### Screening crystals of space group R3m for a target mean nearest-neighbour distance

The question is which of 10 crystals of space group R3m has a mean nearest-neighbour distance of 2.5596 Å, within 0.0300 Å. I calculate the mean nearest-neighbour distance with r2SCAN in VASP 6.6.1, one candidate at a time.

The mean atomic mass is known for all candidates, as listed below.

```
candidate,mean atomic mass (u)
InB4Sb5,77
ScInCdO4,48
B5SbP2N2,27
Cs3RbLi2In2I12,113
ZnCdTe2,108
Al2GaIn2P5,51
Mg2Zn5O7,35
GaHgSbSe,118
In5As2P2N,80
HfTa2Nb2Si5,87
```

The choice follows a trend from earlier results for crystals of space group R3m: a higher mean atomic mass mostly comes with a larger mean nearest-neighbour distance.

The first candidate is Mg2Zn5O7, with a mean nearest-neighbour distance of 1.9720 Å.

That is too low, so I take a crystal with a higher mean atomic mass next: HfTa2Nb2Si5, whose mean atomic mass is 87 u. It gives 2.5675 Å.

It falls within the tolerance, so this crystal is the one, found after two runs.